From a set of 9 crystals of two elements, a crystal with a density of 4.8 g/cm³, within 0.2 g/cm³, is to be found by successive PBE+D4 calculations with VASP 6.6.1. For every candidate, the mean atomic mass is already available and is listed below.

```
candidate,structure,mean atomic mass (u)
InP,zinc blende,72.9
AlC3,Cu3Au type,15.8
Bi4Te3,R-3m,174.1
NaF,rock salt,21.0
Ta2S,P4/mmm,131.3
GaAs,Amm2,72.3
AlN,rock salt,20.5
NiSi2,fluorite,38.3
SnSe,Cmcm,98.8
```

For crystals of two elements, it is known from earlier results that the density is mostly higher where the mean atomic mass is higher. This relation is applied when candidates are chosen. For Ta2S, chosen as the starting candidate, the density is found to be 11.3 g/cm³. The result lies above the target, and the next candidate is therefore AlC3, whose mean atomic mass is lower at 15.8 u. A value of 3.1 g/cm³ is obtained. Taking a straight line through the preceding two results, a mean atomic mass near 39.7 u is predicted. Among the remaining crystals, NiSi2 (38.3 u) is nearest and yields 4.9 g/cm³. This crystal is therefore the one sought, and the search was ended after three runs.